## Tuning of NbSn3Se8 (P-6m2) toward a target density by means of the strain along [11-20] under uniaxial stress

Calculations with PBE+D3(BJ), performed in the unnamed code, are used to find the strain along [11-20] under uniaxial stress that brings the density of NbSn3Se8 (P-6m2) to 6.47 g/cm³ within 0.01 g/cm³. Only the settings -2.4, -1.2, 0, +1.2 and +2.4 % could be sampled in the runs.

The first calculation, at 0 %, gives 6.40 g/cm³. Because stretching a crystal usually lowers its density, and the current value is too low, the search was moved to -2.4 %. There, 6.47 g/cm³ was obtained. This is within the tolerance of the target, 6.47 g/cm³, and the search was ended after two runs.